## Searching magnesium vacancies for a chosen defect formation energy

Here are 10 magnesium vacancies. We want one whose defect formation energy comes to 5.281 eV, within 0.200 eV. Candidates are calculated one after another with PET-OMat-S+D3(BJ) in UPET. Previous work has computed the outward shift of the neighbours for each candidate. The table collects these values.

| candidate | crystal structure | defect | mean outward shift of neighbours (Å) |
|---|---|---|---|
| MgTiAlInN4 | P3m1 | Mg vacancy, cell of 31 atoms | 0.03 |
| Mg2SeS | P-4m2 | Mg vacancy, cell of 31 atoms | −0.27 |
| MgZn2Te3 | Imm2 | Mg vacancy, cell of 29 atoms | −0.30 |
| MgZn2O3 | P6_3mc | Mg vacancy, cell of 47 atoms | 0.18 |
| MgZnSe2 | P3m1 | Mg vacancy, cell of 35 atoms | −0.25 |
| Mg3Zn2O5 | R-3m | Mg vacancy (site 2 of 2), cell of 39 atoms | 0.12 |
| Mg2Zn3CdO6 | R3 | Mg vacancy (site 2 of 2), cell of 23 atoms | 0.18 |
| MgCdSe2 | P3m1 | Mg vacancy, cell of 35 atoms | −0.21 |
| Mg2Cd3Te3Se2 | Cm | Mg vacancy (next to 3 Se and 1 Te), cell of 29 atoms | −0.20 |
| Mg2GeSnO6 | R3 | Mg vacancy (site 1 of 2), cell of 39 atoms | 0.10 |

Earlier results for magnesium vacancies show a pattern. Those with a larger outward shift of the neighbours mostly have a higher defect formation energy. That helps steer the search. The search opens with the Mg vacancy in MgZn2Te3. Its defect formation energy is 3.130 eV. This is below the target. A candidate with a larger outward shift of the neighbours should help, and the Mg vacancy in Mg2Cd3Te3Se2 has one, at −0.20 Å. Its result is 3.933 eV. The result is too low. The next pick is the Mg vacancy in MgTiAlInN4, with a larger outward shift of the neighbours of 0.03 Å. It returns 5.283 eV. That result is close enough to the target of 5.281 eV. The search ends with this crystal.